I wanted to find the pressure at which TiB2 (P6/mmm) has a Debye temperature of 1194.93 K (tolerance 2.00 K), so I ran UPET 0.3.1 with PET-OMAD-S at several settings. I can't choose the setting freely. The runs can be done at 0, 2.5, 5 and 7.5 GPa and at no other values.

I began with 0 GPa, which gave 1180.45 K.

The value from my first run was too low, and that run had used the last setting available in that direction. That left one side only, so I tried 2.5 GPa and got 1194.57 K.

That falls within the tolerance, so I did not need further runs. It took two runs in all.